Using VASP with PBEsol, I determine at which thickness of a film with (110) faces the mean nearest-neighbour distance of BC2N (P222_1) is 1.393 Å, to within 0.006 Å. The set of settings I can compute is fixed to 5.1, 7.7, 10.2 and 12.8 Å, and no other setting can be checked.

Run 1 is at 10.2 Å. It gives 1.493 Å.

Too high so far. Since a single point does not tell me the direction, I run at 12.8 Å as well and obtain 1.504 Å.

That was the wrong direction. Next I take 7.7 Å, on the other side, with a result of 1.441 Å.

The direction was right, but the step too short. At 5.1 Å, further on, the result is 1.392 Å.

This is close enough to 1.393 Å, so no further run is needed.